# Tuning the lattice parameter a of WMoSe4 (single layer) by share of Se replaced by S

The aim is to find the share of Se replaced by S at which the lattice parameter a of WMoSe4 (single layer) reaches 3.219 Å, within 0.007 Å. Calculations with PBE in Quantum ESPRESSO 7.5 answer this. Only the settings 0, 25, 50, 75 and 100 % were available for the runs.

We begin at 0 %. The result is 3.319 Å. Since the first setting lies at one end of the range, a result that is too high leaves only one side open. The search moves to 25 %. This run gives 3.286 Å. Fitting a straight line to the last two runs points to about 76 %. We take 75 % as the nearest option. The result is 3.219 Å. The tolerance is met, and the search stops after three runs.